Determination of the pressure that sets the band gap of Ba2TiSnO6 (P4/mmm)

For Ba2TiSnO6 (P4/mmm), the pressure is varied until the band gap equals 2.711 eV within 0.030 eV. Each run uses PBEsol in GPAW 26.7.0. The settings at which a run can be performed are 0, 4, 8 and 16 GPa, and no intermediate values are available.

Run 1 is made at 0 GPa. Result: 2.505 eV. Because the starting setting lies at the edge of the range and its result is too low, the remaining settings all lie on one side. Of these, 4 GPa is run next and yields 2.729 eV. This is within the tolerance of the target, and the search stops after two runs. By interpolation, the value would equal 2.711 eV exactly at about 3.68 GPa.